# TiIrO4 (Cmmm): the share of O replaced by N needed for a wanted lattice parameter c

At which share of O replaced by N does the lattice parameter c of TiIrO4 (Cmmm) reach 3.089 Å, within 0.002 Å? I answer this with SevenNet-l3i5 calculations in SevenNet. I can run calculations only at the following settings: 0, 3.12, 6.25 and 12.5 %.

At 12.5 %, the result is 3.051 Å. My first run used the setting at one end of the range, and its result came out too low. That leaves only settings on one side, so I ran 6.25 % next, which gives 3.076 Å. The linear estimate from the last two runs is about 3.0 %. I run the closest setting, 3.12 %, and get 3.088 Å. This result lies within the tolerance of the target, and I stop after three runs.